Which of 12 crystals of space group P4/mmm has a transverse speed of sound of 1.956 km/s, to within 0.100 km/s? The transverse speed of sound is calculated for one candidate after another with PET-OMat-S in UPET 0.3.1.

Each candidate's mean nearest-neighbour distance, taken from earlier calculations, appears in the following table.

| candidate | mean nearest-neighbour distance (Å) |
|---|---|
| K2ZrMoO6 | 2.150 |
| Ta2Nb2CN3 | 2.222 |
| Sn2TeS | 3.079 |
| TiAlPt2 | 2.687 |
| TaAl2Ru3 | 2.642 |
| TiTaAl2 | 2.834 |
| AlFeNi2 | 2.496 |
| Co2Pd5Pt | 2.731 |
| YScN2 | 2.359 |
| Hg3SnTe2S2 | 2.913 |
| Ti2VSi | 2.693 |
| Ti2NbAl12Mo | 2.708 |

For crystals of space group P4/mmm, earlier results indicate that transverse speed of sound mostly falls where mean nearest-neighbour distance is larger. The search uses this to pick candidates.

Starting with TiAlPt2, the calculation gives 2.198 km/s. Too high. Next is Co2Pd5Pt, whose mean nearest-neighbour distance of 2.731 Å is larger, with a result of 2.341 km/s. That is further from the target than before, so the mean nearest-neighbour distance of Co2Pd5Pt did not predict it well. The search continues. Since the result is above the target, TiTaAl2 is chosen next for its larger mean nearest-neighbour distance of 2.834 Å. Its result is 3.113 km/s. Contrary to the rule of thumb, the value for TiTaAl2 lies further off, so mean nearest-neighbour distance does not settle everything. The search goes on from here. Since the result is too high, Sn2TeS is chosen next for its larger mean nearest-neighbour distance of 3.079 Å, and it gives 1.913 km/s. That matches 1.956 km/s closely enough, so the search stops after four runs.